Determination of the share of Ge replaced by Si at which AlGaGeO5 (Pc) attains a target mean nearest-neighbour distance

The question addressed was at which share of Ge replaced by Si the mean nearest-neighbour distance of AlGaGeO5 (Pc) attains 1.729 Å, within 0.004 Å. It was answered by MACE-MPA-0 calculations performed with MACE 0.3.16. Calculations can be performed only at the following settings: 0, 25, 50, 75 and 100 %.

Initially, 75 % was used, and 1.745 Å was obtained. The first value lies above the target. To establish which way to proceed, a second run was carried out at 100 %. The result was 1.727 Å. The tolerance is met, and the search is concluded with two runs in total. Interpolation between the runs places the exact target of 1.729 Å at about 97.2 %.